The question addressed here is at which strain along [11-20] under uniaxial stress the volume per atom of ZnS (wurtzite) reaches 18.958 Å³, within 0.020 Å³. It is answered by PBEsol+D3(BJ) calculations in SIESTA. Calculations can be carried out only at -3.6, -2.4, -1.2 and 0 %.

Starting at −2.4 %, the calculation returns 18.906 Å³. The current value is too low. It is known that stretching a crystal usually gives it more volume. The search therefore moves to −1.2 %, which yields 18.986 Å³. Between −2.4 % and −1.2 %, two neighbouring settings, the result passes through the target value of 18.958 Å³, yet neither setting gives a result within the tolerance. −1.2 % is the closer of the two, with 18.986 Å³. By linear interpolation, the target would be reached at about −1.6 %.